Finding the pressure that gives Ba2MgI2Cl4 (I4/mmm) the wanted change in volume per atom

For Ba2MgI2Cl4 (I4/mmm) I looked for the pressure that gives a change in volume per atom of -7.1 %, accepting a deviation of up to 0.2 %. The calculations were done with PET-MAD-S 1.6 in UPET 0.3.1. My runs are limited to 0.5, 1, 1.5 and 2 GPa.

A first calculation at 1 GPa yields -3.9 %.

The value is above the target. With only one point I cannot tell which way to move, so I ran a second calculation at 2 GPa, which gives -7.1 %.

This is close enough to the target of -7.1 %, and the search ends after two runs.